## Adjusting the biaxial strain in the (001) plane to set the volume per atom of InN (rock salt)

We sought the biaxial strain in the (001) plane at which InN (rock salt) had a volume per atom of 12.941 Å³, within 0.020 Å³, and answered the question with PBE in ABINIT. Calculations could be performed at -0.75, 0, +0.75 and +1.5 %, and at these settings alone.

The search began at 0 %, where the value came out at 13.040 Å³. So far the result had been too high. It is known that stretching a crystal usually gives it more volume. The search therefore moved to -0.75 %, and this gave 12.934 Å³. It fell within the tolerance, so the search stopped at this point. Exactly 12.941 Å³ would have required a setting of about -0.700 %, as interpolated between the runs.